The workflow varies the biaxial strain in the (001) plane for Sr2HfSnO6 (C2/m). It stops when the calculated mean nearest-neighbour distance is within 0.0010 Å of 2.1646 Å. All runs use MACE-MPA-0 in MACE. Runs are possible only at the following settings: -1, 0, +1 and +2 %.

At -1 %, the first run gives 2.1621 Å. The current value is too low. It is known that stretching a crystal usually moves its atoms apart. The search therefore moves to 0 %, which gives 2.1688 Å. For -1 % and 0 %, the two results lie on opposite sides of 2.1646 Å. These settings are neighbours, so no setting in between can be tried. Neither result is within the tolerance. The closer one is 2.1621 Å, from -1 %. Linear interpolation gives an estimate of about -0.6 %.